The question here is at which pressure the lattice parameter a of Ta (bcc) reaches 3.292 Å, within 0.001 Å. We answer it with PET-OMat-S calculations in UPET. Only a fixed set of settings is available for runs, namely 0, 1.5, 3 and 4.5 GPa.

Our first run is at 0 GPa, with a result of 3.317 Å. Running 3 GPa next gives 3.300 Å. The choice of side comes from the fact that pressure usually shortens the lattice parameters, and the value before it was too high. A linear estimate from the last two runs gives about 4.4 GPa. The nearest setting we can use is 4.5 GPa, and it gives 3.292 Å. This is close enough to the target of 3.292 Å, which ends the search after three runs.

Here are all the runs described above, in the order we did them:

```
pressure (GPa)  a (Å)
0               3.317
3               3.300
4.5             3.292
```